Calculations with UPET 0.3.1, using PET-MAD-S 1.6, are performed candidate by candidate in order to find which of 10 crystals with the Heusler structure has a lattice parameter a of 5.71 Å, within 0.08 Å.

The candidates, together with their mean atomic mass, already known, are set out below.

```
candidate  mean atomic mass (u)
Hf2ZnPd                   132.2
LiPd2Sn                    84.6
AlGaNi2                    53.5
TiTaRu2                   107.7
Ca2AuSb                    99.7
Sr2AuSb                   123.5
Ba2AuSb                   148.3
LiAg2Pb                   107.5
Ta2CdMo                   142.6
LiGa2Ru                    61.9
```

Among crystals with the Heusler structure, a higher mean atomic mass has generally gone together with a larger lattice parameter a in earlier results. The search makes use of this. First in line is Ba2AuSb, with a calculated lattice parameter a of 8.25 Å. The value lies above the target, and LiGa2Ru, whose mean atomic mass of 61.9 u is lower, is tried next. The result is 6.00 Å. As the result exceeds the target, the next candidate should have a lower mean atomic mass. AlGaNi2, with 53.5 u, yields 5.74 Å. This is the crystal that was sought, and the search ends after three runs.